Searching among crystals that contain nickel for a target Fermi velocity

Using PBE in VASP 6.6.1, we calculate the Fermi velocity of 8 crystals that contain nickel one by one until a value of 5.8 ×10⁵ m/s, within 0.2 ×10⁵ m/s, is found. Values of the volume per atom are already available for all candidates from earlier calculations and are summarized in the following table.

```
candidate  structure  volume per atom (Å³)
Mn2NiSi        F-43m                11.349
FeNi2Rh         P3m1                12.184
AlNi2Ge      Heusler                12.378
AlCo2Ni       I4/mmm                11.403
ZnNiCuPd       F-43m                12.959
Al2NiCu           Cm                12.863
TiAlNiIr        P4mm                13.724
NiBi       NiAs type                19.889
```

Among crystals that contain nickel, a larger volume per atom has mostly gone together with a higher Fermi velocity in earlier results, and the choice of candidates is guided by this.

1. Starting with Mn2NiSi, we obtain a Fermi velocity of 1.3 ×10⁵ m/s.
2. The value falls short of the target, so we turn to a larger volume per atom and calculate TiAlNiIr (13.724 Å³), which yields 3.3 ×10⁵ m/s.
3. With the result below the target, we continue with NiBi, whose volume per atom is larger at 19.889 Å³. It gives 5.9 ×10⁵ m/s.

No further crystals need to be examined, since this one meets the target within the tolerance.